Which biaxial strain in its plane puts the band gap of PbSnS2 (single layer) at 1.39 eV, allowing 0.01 eV either way? Runs with PBE in VASP provide the answer. The calculations could be run only at -0.75, 0, +0.75 and +1.5 %.

The search begins at 0 %, which gives 1.45 eV. So far the value is too high. To learn which way to move, we also run at +0.75 %. That gives 1.52 eV. A straight line through the last two runs reaches the target at about -0.64 %. The nearest available setting is -0.75 %, which gives 1.39 eV. This meets the target closely enough, and the search ends.